The problem is to find the biaxial strain in the (001) plane at which the density of SiGeO4 (Cmmm) reaches 5.228 g/cm³, within 0.010 g/cm³. Calculations with PET-OMat-S+D3(BJ) in UPET are used to answer it. The search is restricted to the settings at which runs can be performed, namely 0, +1, +2 and +3 %.

The calculation at +3 %, our starting point, gives 5.007 g/cm³. We know from physics that stretching a crystal usually lowers its density. With the present value too low, the appropriate next setting is +2 %, and the calculation there gives 5.081 g/cm³. A linear estimate from the last two results places the target near 0.0 %. We therefore run at 0 %, the nearest setting available, and obtain 5.232 g/cm³. The result therefore meets the target within the tolerance. In total, three runs were needed.